Among 12 crystals that contain aluminium, which one has a minimum direct gap of 2.47 eV, to within 0.30 eV? Each candidate is calculated in turn with LAK, using VASP.

Earlier calculations have already provided the mean nearest-neighbour distance for all the candidates, which are listed here.

\begin{tabular}{lrr}
\hline
candidate & structure & mean nearest-neighbour distance (Å) \\
\hline
AlAs & wurtzite & 2.4799 \\
AlBAsN & P3m1 & 1.8081 \\
YSc2AlO6 & R3 & 2.0017 \\
AlGa3As2P2 & Amm2 & 2.4214 \\
ZrAlAu & half-Heusler & 2.7487 \\
AlIn3Sb4 & Pm & 2.8067 \\
AlIn2BN4 & Cm & 1.8064 \\
GaAl3N4 & P3m1 & 1.9052 \\
AlHO2 & Pa-3 & 1.3753 \\
AlCuS2 & R3m & 2.2402 \\
LiAlO2 & R-3m & 1.9610 \\
Sc2AlN3 & C2/m & 2.1593 \\
\hline
\end{tabular}

In earlier results for crystals that contain aluminium, crystals with a larger mean nearest-neighbour distance have usually had a smaller minimum direct gap. The search makes use of this trend.

We start with AlHO2. Its minimum direct gap is calculated to be 6.66 eV. The value lies above the target, and the next choice is therefore YSc2AlO6, with a larger mean nearest-neighbour distance of 2.0017 Å. Its result is 5.14 eV. To bring the value down, we pick a crystal with a larger mean nearest-neighbour distance: AlAs, at 2.4799 Å. This gives 2.49 eV. This time the target is met: AlAs gives 2.49 eV. In total, three runs were needed.